For TiWO5 (Amm2), we search for the biaxial strain in the (010) plane that brings the volume per atom to 13.466 Å³, accepting any result within 0.030 Å³. All runs use PBE in the unnamed code. Runs are available at -1.2, 0, +1.2 and +2.4 % and at no other settings.

A first calculation at +2.4 % returns 13.694 Å³.

The value obtained so far is too high. Since stretching a crystal usually gives it more volume, the next run uses 0 %, which gives 13.226 Å³.

At +1.2 %, the available setting closest to the linear estimate of +1.2 % from the last two runs, the result is 13.459 Å³.

This is within the tolerance, so the search is complete.